**Matching a wanted substitution energy within a set of bismuth-doped crystals**

The aim is to find, among 14 bismuth-doped crystals, a crystal whose substitution energy is 3.5 eV to within 0.3 eV. Candidates are calculated one after another using PET-OMat-S in UPET 0.3.1.

The distance to the site's neighbours of each candidate is known from earlier calculations and is listed below.

| candidate | crystal structure | defect | mean distance to neighbours (Å) |
|---|---|---|---|
| TaS2 | – | Bi-doped, sheet, cell of 36 atoms | 2.70 |
| CdCu2SiTe4 | I-42m | Bi-doped, cell of 32 atoms | 2.72 |
| Cd2SiGeO6 | R3 | Bi-doped, cell of 40 atoms | 2.23 |
| SiSn3O8 | Cmmm | Bi-doped, cell of 24 atoms | 2.21 |
| TaGe2 | P6_222 | Bi-doped, cell of 27 atoms | 2.93 |
| Ge3N4 | P6_3/m | Bi-doped, cell of 28 atoms | 2.15 |
| CdHg2Te3 | P3m1 | Bi-doped, cell of 24 atoms | 2.86 |
| HfTi3CN3 | R3m | Bi-doped, cell of 32 atoms | 2.37 |
| Hf2TiNbN4 | P2/m | Bi-doped, cell of 32 atoms | 2.37 |
| MoS2 | – | Bi-doped, sheet, cell of 36 atoms | 2.73 |
| SiGe5N8 | I-4 | Bi-doped, cell of 28 atoms | 2.17 |
| HfO2 | P2_1/c | Bi-doped, cell of 24 atoms | 2.29 |
| SiGe | P-3m1 | Bi-doped, cell of 32 atoms | 2.66 |
| Zn2Sn2Sb3As | C2 | Bi-doped, cell of 32 atoms | 2.86 |

Earlier results for bismuth-doped crystals show that those with a larger distance to the site's neighbours mostly have a lower substitution energy. This relation guides the choice of the next candidate.

1. The first candidate is Bi-doped CdHg2Te3, with a substitution energy of 1.1 eV.
2. The last value being too low, Bi-doped TaS2 follows, with a smaller distance to the site's neighbours of 2.70 Å. It returns 3.4 eV.

Since the value is sufficiently close to the target of 3.5 eV, this is the crystal that was being looked for. The search required two runs.